**Dependence of the maximum zone-centre phonon frequency without LO shift of WO3 (ReO3 type) on strain along [110] under uniaxial stress**

Target: maximum zone-centre phonon frequency without LO shift of WO3 (ReO3 type) equal to 588.5 cm⁻¹ ± 4.0 cm⁻¹, varying the strain along [110] under uniaxial stress. Method: PBEsol, run in GPAW 26.7.0. Only the settings -3, -2, -1 and 0 % can be computed.

Starting at 0 %, the result is 563.0 cm⁻¹. With -2 %, the next run gives 597.9 cm⁻¹. This setting was chosen because the first run, made at the outermost available setting, gave a value below the target, which leaves settings on one side only.

From the last two runs a linear estimate gives about -1.5 %, so the next run is at -1 %, the nearest setting to it. It returns 580.4 cm⁻¹. None of the available settings gives a result within the tolerance of the target value. The results for -2 % and -1 %, which are neighbours, enclose 588.5 cm⁻¹. The closer one belongs to -1 % and amounts to 580.4 cm⁻¹. Linear interpolation places the target at about -1.5 %.